## Tuning the in-plane stress of W3MoO12 (Pmm2) by biaxial strain in the (010) plane

To find the biaxial strain in the (010) plane at which W3MoO12 (Pmm2) has an in-plane stress of -1.25 GPa within 0.20 GPa, runs at several settings are calculated with PBEsol in VASP. Calculations are available only at -1, -0.5, +0.5 and +1 %.

A first run at +1 % yields 2.29 GPa. So far the value is too high. It is known that more stretching needs more tensile stress, and this points to +0.5 % as the next setting. The calculation there gives 1.16 GPa. The last two runs, joined by a straight line, point to about -0.57 %. The nearest setting on offer is -0.5 %. It gives -1.23 GPa. That is close enough to the target of -1.25 GPa, and the search stops here.